## Tuning the volume per atom of TaGaCu4O8 (I-4m2) by pressure

Using PBEsol in the unnamed code, we looked for the pressure at which the volume per atom of TaGaCu4O8 (I-4m2) comes to 10.50 Å³, allowing a deviation of 0.05 Å³. Calculations are available only at 0, 2, 4, 6 and 8 GPa, so the answer is limited to these settings.

The search began at 0 GPa, where the value is 11.49 Å³.

Given that pressure lowers the volume per atom, a value that is too high points toward 4 GPa, and the run there gave 10.84 Å³.

The last two runs, joined by a straight line, suggest roughly 6.1 GPa, and the nearest setting we could use, 6 GPa, yields 10.64 Å³.

By a linear estimate from the last two results the target lies near 7.4 GPa, so the next run was at 8 GPa, the closest available, giving 10.47 Å³.

That is close enough to the target, 10.50 Å³, and the search stops here after four runs.